We look for a net spin moment per atom of 1.20 μB, within 0.07 μB, among 13 films that contain manganese. Each candidate is calculated in turn with PBEsol in the unnamed code. The table below collects the density of states near the Fermi level for every candidate, as found in earlier calculations.

| candidate | crystal structure | film | DOS within 0.2 eV of the Fermi level (states/eV per atom) |
|---|---|---|---|
| Mn3Sn(0001) | P6_3/mmc | 4.2 Å | 1.41 |
| MnCoMoB4(001) | – | 12 Å, Mn at the surface | 0.42 |
| Mn2Al3B10(10-11) | – | 10 Å, Mn at the surface | 0.30 |
| MnFeCo4(001) | – | 8 Å, Mn at the surface | 1.12 |
| MnCo2Ni2Pt2W(110) | – | 8 Å, W at the surface | 1.17 |
| Mn2Fe3(001) | C2/m | 8.8 Å | 1.15 |
| V2MnFe(110) | P4/mmm | 6.0 Å | 1.02 |
| Mn2P(10-10) | P-62m | 15.6 Å | 0.86 |
| MnSe2(001) | – | 9 Å, Se at the surface | 0.62 |
| MnFeP2(010) | Pmn2_1 | 15.5 Å | 0.75 |
| MnFe2(10-10) | P-3m1 | 13.6 Å | 1.21 |
| Mn2CoIrGe2(11-20) | P-6m2 | 4.1 Å | 0.92 |
| MnW(010) | Cmm2 | 6.4 Å | 1.22 |

In previous results for films that contain manganese, the net spin moment per atom is mostly larger when the density of states near the Fermi level is higher. That trend guides which candidate to try.

The search begins with MnFeCo4(001), whose net spin moment per atom is 2.04 μB. Since the value lies above the target, we take MnFeP2(010), whose density of states near the Fermi level is lower at 0.75 states/eV per atom. Its result is 0.39 μB. A straight line through the last two results puts the target at a density of states near the Fermi level of about 0.93 states/eV per atom. Of the crystals left, Mn2CoIrGe2(11-20) comes nearest, at 0.92 states/eV per atom, and gives 1.24 μB. So this crystal meets the target 1.20 μB, and no further candidates need to be checked.